Crystals that contain aluminium: selection of a crystal with a given formation energy

The aim is to identify which of 12 crystals that contain aluminium has a formation energy of −3.2371 eV/atom, within 0.1000 eV/atom. The formation energy is calculated for one candidate at a time with PBEsol in VASP. Earlier calculations provide the volume per atom for every candidate, as shown below.

```
candidate      structure  volume per atom (Å³)
ScAl3N4             P3m1                11.357
Al5NiCu2            Pmm2                13.706
Al6GaBN8           F-43m                10.003
YScAl2O6           I-42m                 9.658
LaTiAlGeO6         F-43m                10.962
AlB4AsP4            Imm2                13.405
LaSc2AlO6            R32                12.176
Al2Ga4As3P3           C2                21.435
MnAl4              Im-3m                17.335
Al3Ag5Sb4           Pmm2                20.580
Ti2TaAl3            Pmmm                15.953
Al2GaInSb2As2         Pm                27.117
```

Earlier results for crystals that contain aluminium show that those with a larger volume per atom mostly have a higher formation energy. This is used to guide the choice of candidates. Al6GaBN8 was calculated first and yielded −1.2270 eV/atom. Since the value was above the target, YScAl2O6 was tried next, with a smaller volume per atom of 9.658 Å³. The result was −3.3213 eV/atom. The search concludes with YScAl2O6, for which −3.3213 eV/atom is obtained, within tolerance of the target.